## Reaching a set density in TaNbSi2 (Pmm2) by adjusting the strain along [001] under uniaxial stress

At which strain along [001] under uniaxial stress does the density of TaNbSi2 (Pmm2) come to 8.865 g/cm³, within 0.006 g/cm³? Calculations with PBEsol in SIESTA answer this. No values are stored for settings other than -3, -2, -1 and 0 %.

First, at 0 %: 8.746 g/cm³. The value so far is too low. Since stretching a crystal usually lowers its density, the next run uses -2 %, which gives 8.827 g/cm³. A linear estimate from the previous two runs gives about -2.9 %. Next comes -3 %, the nearest available setting, with 8.867 g/cm³. Since this lies within the tolerance of the target, no further runs are needed.